**Exercise: tuning the density of states near the Fermi level of Ta3CN2 (Amm2) through the thickness of a film with (010) faces**

Exercise: find the thickness of a film with (010) faces for which the density of states near the Fermi level of Ta3CN2 (Amm2) equals 1.041 states/eV per atom to within 0.030 states/eV per atom. We use PBEsol, as implemented in GPAW 26.7.0. Only the settings 4.6, 9.2, 13.7 and 18.3 Å are available for the calculations.

Step 1: run at 13.7 Å. The value is 0.380 states/eV per atom. We are below the target. To find the direction, we make a second run at 18.3 Å. It yields 0.355 states/eV per atom. The last step went the wrong way. We therefore try 9.2 Å, on the other side. This gives 0.497 states/eV per atom. We keep going in the same direction, to 4.6 Å. The value there is 1.048 states/eV per atom. This lies within the tolerance, so we are done.